# Dependence of the lattice parameter c of In4AsN3 (Pmm2) on pressure

At which pressure does In4AsN3 (Pmm2) attain a lattice parameter c of 5.22 Å, within 0.02 Å? The question was addressed by a series of LDA calculations in SIESTA. Calculations are available only at 0, 5, 10 and 20 GPa.

Starting at 20 GPa gave 4.93 Å. It is known that pressure usually shortens the lattice parameters. Because the current value is too low, 5 GPa was chosen next, and it yielded 5.15 Å. Joining the last two results by a straight line puts the target at roughly 0.2 GPa. At 0 GPa, the nearest available setting, the result was 5.23 Å. The target of 5.22 Å is thereby met within the tolerance, and the search was stopped.